Volume per atom of VCoSi (Amm2) and the biaxial strain in the (001) plane required for a given value

The task is to find the biaxial strain in the (001) plane at which VCoSi (Amm2) has a volume per atom of 11.656 Å³, to within 0.030 Å³. The answer is sought through PBEsol calculations in VASP. Results can be obtained at -1.5, 0, +1.5 and +3 % and at no other setting.

At 0 %, the starting point, the result is 11.420 Å³.

The last value was too low, and stretching a crystal usually gives it more volume. Accordingly, +1.5 % is tried next and yields 11.650 Å³. The result meets the target within the tolerance, and the search stops here, after two runs.